For Al2In3As5 (Cm), the biaxial strain in the (100) plane is sought at which the density comes to 4.581 g/cm³ within 0.010 g/cm³. The runs use PBE in VASP 6.6.1. Calculations are available only at the following settings: -1.5, 0, +1.5 and +3 %.

The run at 0 % comes first and gives 4.761 g/cm³. Because stretching a crystal usually lowers its density and the value so far is too high, +1.5 % is the setting to try next. It gives 4.668 g/cm³. Drawing a straight line through the last two results puts the target near +2.9 %. At +3 %, the nearest setting, the value is 4.575 g/cm³. The result meets the target of 4.581 g/cm³ within the tolerance, so no further run is needed. The search took three runs.